We have 12 crystals with the rock-salt structure and want one with a Debye temperature of 408.49 K, within 20.00 K. The Debye temperature is calculated for one candidate at a time, with PET-OMAD-S using UPET.

The following table shows the volume per atom of the candidates, as found in earlier calculations.

| candidate | volume per atom (Å³) |
|---|---|
| YP | 21.98 |
| LuN | 12.68 |
| RbBr | 40.09 |
| KI | 42.99 |
| ScS | 17.02 |
| LiF | 8.02 |
| InAs | 22.62 |
| ScN | 11.14 |
| LiI | 25.65 |
| InTe | 29.03 |
| AlP | 15.88 |
| NiH | 6.18 |

The choice is guided by earlier results for crystals with the rock-salt structure. In these, a larger volume per atom mostly comes with a lower Debye temperature.

Our first choice is NiH, and its Debye temperature turns out to be 656.08 K.

This is above the target. A larger volume per atom should help. ScS has a volume per atom of 17.02 Å³, and its result is 507.30 K.

Joining the last two results with a straight line points to a volume per atom near 24.22 Å³. The closest remaining candidate is LiI, at 25.65 Å³, which yields 207.67 K.

A straight line through the last two results puts the target at a volume per atom of about 19.87 Å³. Of the remaining candidates, YP comes nearest, with 21.98 Å³, and gives 419.87 K.

This matches the target within the tolerance, so this crystal is the one we were looking for.